# Strain along [0001] under uniaxial stress needed for a given transverse strain in AlGaIn2O6 (P-6m2)

Target: a transverse strain of -0.3 % ± 0.1 % for AlGaIn2O6 (P-6m2). Setting varied: strain along [0001] under uniaxial stress. Method: PBE, run in Quantum ESPRESSO 7.5. The accessible settings are limited to -1.6, -0.8, +0.8 and +1.6 %.

At -1.6 % the first run gives 0.5 %. So far the value is too high, and a crystal that is stretched in one direction usually shrinks across it. Hence the next run uses +0.8 %. Result: -0.2 %. The result is close enough to -0.3 %, and the search is complete after two runs.